Which of 10 films that contain oxygen has an electron affinity of 4.16 eV, within 0.10 eV? The electron affinity is calculated with PBE in SIESTA 5.4.2, one candidate at a time. The crystal structures used here come from relaxations done with r2SCAN. From previous calculations, the band gap of each candidate is as follows.

| candidate | crystal structure | film | band gap (eV) |
|---|---|---|---|
| MgSb2O6(100) | P4_2/mnm | 4.7 Å | 1.855 |
| MgZn3Cd2O6(10-10) | P31m | 5.1 Å | 1.501 |
| ZrO2(001) | P2_1/c | 10.3 Å | 3.504 |
| LaTaSiGeO8(100) | I-4m2 | 10.4 Å | 2.512 |
| HfTiO4(100) | Pmma | 5.8 Å | 2.287 |
| AlGaO3(010) | Cc | 8.4 Å | 3.140 |
| GeO2(110) | rutile | 6.3 Å | 1.942 |
| LaScAl2O6(100) | Imm2 | 8.0 Å | 3.059 |
| MgO(110) | zinc blende | 6.5 Å | 2.944 |
| BaZrO3(100) | I4/mcm | 11.9 Å | 3.497 |

For films that contain oxygen, a larger band gap has mostly gone with a smaller electron affinity in earlier results. This guides the choice here.

The first crystal calculated is LaScAl2O6(100), giving 3.01 eV.

Too low, so next a crystal with a smaller band gap: LaTaSiGeO8(100) (band gap 2.512 eV), which gives 4.23 eV.

This is the crystal sought (target 4.16 eV). Search stopped after two runs.